# The biaxial strain in the (0001) plane at which K4BrCl3 (R-3m) attains a specified effective hole mass

At which biaxial strain in the (0001) plane does the effective hole mass of K4BrCl3 (R-3m) reach 2.19 mₑ, within 0.01 mₑ? This is determined here through PBEsol calculations in the unnamed plane-wave code. Only the settings 0, +1, +2 and +3 % are accessible to the calculations.

Starting at +2 %, the value obtained is 2.28 mₑ. Since the value is too high and the direction is not yet known, +3 % is tried next. The result is 2.36 mₑ. From the last two runs, a linear estimate puts the target at approximately +0.9 %. The nearest setting that can be used is +1 %, which gives 2.19 mₑ. The target is thereby reached within the tolerance, which ends the search after a total of three runs.